At which pressure does the band gap of LiBr (wurtzite) reach 5.19 eV, within 0.02 eV? Calculations with WC in FLEUR MaX-R8.1 can answer this. These calculations start from structures that were already relaxed with PBEsol. Runs were possible at a fixed set of settings only. These were 0, 1.5, 3 and 4.5 GPa.

We start at 0 GPa. The result is 4.83 eV.

The search began at an extreme setting. The result came out too low. Only settings on one side can raise it, so 3 GPa is next. The new value is 5.08 eV.

A straight line through the last two runs hits the target at about 4.3 GPa. The nearest available setting is 4.5 GPa. It gives 5.18 eV.

The value is within the tolerance. No further runs are needed.